### Finding the biaxial strain in the (11-20) plane that gives GaN (wurtzite) a chosen volume per atom

The question here is at which biaxial strain in the (11-20) plane the volume per atom of GaN (wurtzite) reaches 11.60 Å³, within 0.02 Å³. I answered it with Stillinger-Weber calculations in LAMMPS. The calculations can only be done at -1.6, -0.8, 0, +0.8 and +1.6 %.

The search begins at 0 %. Here the result is 11.48 Å³. So far the result is too low. Since stretching a crystal usually gives it more volume, the next setting should be +1.6 %. The run with +1.6 % gives 11.71 Å³.

A straight line through the last two runs reaches the target at about +0.83 %. The nearest available setting is +0.8 %. It gives 11.60 Å³. This result is within the tolerance of the target. The search ends here.